Calculations with PBE in VASP were made one candidate at a time to find which of 9 crystals that contain aluminium had a shear modulus of 106 GPa, with a tolerance of 4 GPa. Previous calculations supplied the formation energy of all candidates, which are set out in the following table.

| candidate | structure | formation energy (eV/atom) |
|---|---|---|
| ScAlIn2N4 | Pmmm | −0.46 |
| AlInTe3 | P6_3/mmc | −0.19 |
| AlInCu | half-Heusler | −0.03 |
| Al4GaN5 | C2/m | −0.97 |
| GaAlAs2 | P3m1 | −0.41 |
| Y2ScAlN4 | I4/mmm | −1.37 |
| AlGa2SbAs2 | I-4m2 | −0.30 |
| ScAlGaN3 | I4mm | −0.96 |
| Al2BSb2As | P3m1 | 0.04 |

Among crystals that contain aluminium, a higher formation energy had mostly gone with a lower shear modulus in earlier results. The choice of candidates followed this trend.

1. Starting with GaAlAs2, the calculation gave 39 GPa.
2. Since the result was too low, the search moved to ScAlGaN3, a crystal with a lower formation energy of −0.96 eV/atom. Its value was 143 GPa.
3. Since the result was too high, the search moved to ScAlIn2N4, a crystal with a higher formation energy of −0.46 eV/atom. Its value was 109 GPa.

It was thus the crystal that had been looked for, with a result matching the target of 106 GPa.